### Search for a target band gap among films that contain gallium

Using PBE in Quantum ESPRESSO, the band gap is calculated for candidates from a set of 13 films that contain gallium, one after another, until one reaches 2.71 eV within 0.08 eV.

The table below lists the mean nearest-neighbour distance of each candidate, taken from earlier calculations.

\begin{tabular}{lrrr}
\hline
candidate & crystal structure & film & mean nearest-neighbour distance (Å) \\
\hline
Ga2AsP(11-20) & P3m1 & 4.0 Å & 2.34 \\
GaInP2(11-20) & P3m1 & 4.0 Å & 2.37 \\
AlGaSbAs(11-20) & P3m1 & 4.2 Å & 2.51 \\
Ga5AsP4(010) & Cm & 3.9 Å & 2.32 \\
AlGaO3(100) & C2/m & 15.7 Å & 1.85 \\
GaIn2As2P(11-20) & P3m1 & 4.2 Å & 2.48 \\
La3Ga(111) & Cu3Au type & 11.4 Å & 3.26 \\
GaInAsN(11-20) & P3m1 & 5.6 Å & 2.17 \\
GaAgSbCl(11-20) & R3m & 4.4 Å & 2.46 \\
AlGa3Sb2As2(11-20) & P3m1 & 8.4 Å & 2.51 \\
GaInBi2(001) & – & 15 Å, Bi at the surface & 3.04 \\
AlGaInP3(11-20) & P3m1 & 6.0 Å & 2.39 \\
GaInAsP(010) & Pmc2\_1 & 7.2 Å & 2.50 \\
\hline
\end{tabular}

In earlier results for films that contain gallium, those with a larger mean nearest-neighbour distance mostly had a smaller band gap. The search relies on this trend when choosing candidates. Starting with GaInP2(11-20), the search obtains a band gap of 1.93 eV. The value falls short of the target. The next choice is GaInAsN(11-20), which has a smaller mean nearest-neighbour distance of 2.17 Å, and the calculation gives 0.23 eV. The value for GaInAsN(11-20) runs against the expected trend and lies further from the target. Other factors besides the mean nearest-neighbour distance play a part, and the search continues. Since the result is below the target, a crystal with a smaller mean nearest-neighbour distance is chosen next. This is AlGaO3(100), whose mean nearest-neighbour distance is 1.85 Å, and its result is 2.67 eV. This crystal meets the target of 2.71 eV within the tolerance, and the search ends after three runs.